## Which of the crystals of space group I4/mmm has the elastic constant C11 we want?

Which of 12 crystals of space group I4/mmm has an elastic constant C11 of 269.7 GPa, within 10.0 GPa? I calculate the elastic constant C11 with MACE-MPA-0 in MACE, one candidate at a time. Here is the mean nearest-neighbour distance of each candidate, as known from previous calculations.

| candidate | mean nearest-neighbour distance (Å) |
|---|---|
| SrGe2 | 2.59 |
| NbAl5Ni2 | 2.49 |
| La2PO2 | 2.56 |
| Y2NiO4 | 2.05 |
| Ru2Ge3 | 2.61 |
| Li2Ta2CdO7 | 2.05 |
| Ta2AlRuPb4O12 | 2.11 |
| ScGa4Mo2 | 2.63 |
| Al2Ru | 2.59 |
| HfTi2N3 | 2.10 |
| MnCo5Ni2 | 2.50 |
| PrPd2Sb2 | 2.82 |

Among crystals of space group I4/mmm, earlier results show that a larger mean nearest-neighbour distance mostly comes with a lower elastic constant C11. So I use the mean nearest-neighbour distance to decide which candidate to try.

For Y2NiO4, the first candidate, I get an elastic constant C11 of 314.6 GPa.

Since the value is too high, I move to Ta2AlRuPb4O12, whose mean nearest-neighbour distance is larger at 2.11 Å. The result is 275.0 GPa.

This is the crystal I was looking for, so the search ends after two runs.